The aim is to find the biaxial strain in the (0001) plane that brings the mean nearest-neighbour distance of In4TeSeS2 (P3m1) to 2.6666 Å within 0.0010 Å, using PBE+D3(BJ) calculations performed in VASP 6.6.1. The available runs are restricted to the settings 0, +1, +2 and +3 %.

Starting at 0 %, the calculation returns 2.6492 Å.

The last value was too low. Because stretching a crystal usually moves its atoms apart, the search continued at +2 %, where the value is 2.6661 Å.

The value is within the tolerance of the target, so the search stops here, after two runs in total.